Solution sheet: strain along [0001] under uniaxial stress and the uniaxial stress of NbMoN2 (P-6m2)

We look for the strain along [0001] under uniaxial stress that brings the uniaxial stress of NbMoN2 (P-6m2) to 3.8 GPa. A deviation of 0.8 GPa is allowed. The method is PBE, in Quantum ESPRESSO 7.5. The choice of setting is limited to -1.6, -0.8, +0.8 and +1.6 %.

First run: +1.6 %. Result: 8.0 GPa.

The result is too high. Recall that more stretching needs more tensile stress. We therefore try -0.8 % and get -4.2 GPa.

Draw a straight line through the last two results. It meets the target near +0.77 %. So the next run is at +0.8 %, which gives 4.1 GPa.

The run at +0.8 % gives 4.1 GPa, which meets the target of 3.8 GPa.

The table below lists all runs in the order in which they were made.

| strain (%) | uniaxial stress (GPa) |
|---|---|
| 1.6 | 8.0 |
| -0.8 | -4.2 |
| 0.8 | 4.1 |